# Search among crystals that contain hydrogen for a target formation energy

Target: a formation energy of −2.135 eV/atom (within 0.080 eV/atom) among 11 crystals that contain hydrogen. Candidates are calculated one at a time with MACE-MPA-0 using MACE.

The table lists the mean nearest-neighbour distance of every candidate, taken from earlier calculations.

```
candidate	mean nearest-neighbour distance (Å)
RbPH2O4 (P2_1/c)	1.462
ZnSiH2O4 (Pm)	1.372
YH3O3 (P6_3/m)	1.182
KNaHCl (I-4m2)	2.611
BaH2 (Pnma)	2.659
Sr3CaAs2H2 (Fmmm)	2.658
KMgScH6 (P-6m2)	2.117
Sr2FeH6 (Fm-3m)	1.835
CrH2 (fluorite)	1.778
YHO2 (P2_1/m)	1.631
LiZnH2 (P4/mmm)	1.932
```

Within crystals that contain hydrogen, earlier data link a larger mean nearest-neighbour distance with a higher formation energy in most cases. This guides the choice, and the rule is not applied beyond crystals that contain hydrogen. First candidate: Sr3CaAs2H2, giving −0.858 eV/atom. The next candidate, LiZnH2, has a smaller mean nearest-neighbour distance of 1.932 Å and gives −0.024 eV/atom. With LiZnH2, the result moved the wrong way despite its mean nearest-neighbour distance. Other factors play a part, and the search goes on. The next candidate, YH3O3, has a smaller mean nearest-neighbour distance of 1.182 Å and gives −2.103 eV/atom. The search stops here, since this crystal meets the target. Total: three runs.